The aim is to establish, by r2SCAN calculations in the unnamed plane-wave code, the pressure at which the basal-plane product of resistivity and mean free path of Zr (hcp) equals 16.501 ×10⁻¹⁶ Ω m² to within 0.020 ×10⁻¹⁶ Ω m². Only the settings 0, 2, 4 and 6 GPa are available for calculation.

A first calculation at 4 GPa yields 16.447 ×10⁻¹⁶ Ω m². That is too low. To establish the direction, a second run at 2 GPa was made, giving 16.505 ×10⁻¹⁶ Ω m².

This is within tolerance of the target, so the search ends after two runs. By interpolation between the runs, the value would be exactly 16.501 ×10⁻¹⁶ Ω m² at roughly 2.14 GPa.